The search covers 12 crystals that contain oxygen, of which one with a band gap of 1.2 eV, to within 0.2 eV, is required. Each candidate is calculated individually with rVV10 in VASP. The crystal structures had been relaxed beforehand with r2SCAN. Each candidate is listed below with its mean atomic mass, which does not need to be calculated.

<table>
<tr><th>candidate</th><th>mean atomic mass (u)</th></tr>
<tr><td>BaZrO3 (cubic perovskite)</td><td>55</td></tr>
<tr><td>AsO2 (P4_2/mnm)</td><td>36</td></tr>
<tr><td>In2O3 (R-3c)</td><td>56</td></tr>
<tr><td>LaScAl2O6 (P-3m1)</td><td>33</td></tr>
<tr><td>BiO2 (P4_2/mnm)</td><td>80</td></tr>
<tr><td>MgGaInO4 (R3m)</td><td>39</td></tr>
<tr><td>Ba2IrO4 (I4/mmm)</td><td>76</td></tr>
<tr><td>ZrSiO4 (P2)</td><td>31</td></tr>
<tr><td>LaAg2SbSe2O2 (P4mm)</td><td>83</td></tr>
<tr><td>Sr2ZrSnO6 (Fm-3m)</td><td>48</td></tr>
<tr><td>ZrSnO4 (P2_1/c)</td><td>46</td></tr>
<tr><td>CaTi2PbO6 (P4mm)</td><td>44</td></tr>
</table>

Previous results for crystals that contain oxygen indicate that the band gap is mostly smaller where the mean atomic mass is higher. This relation informs the selection.

1. The first candidate is ZrSiO4, for which the band gap comes out as 4.4 eV.
2. The result lies above the target. A candidate with a higher mean atomic mass is therefore selected, namely In2O3, at 56 u, and its calculation yields 1.1 eV.

This identifies the crystal sought, and the search concludes after two runs.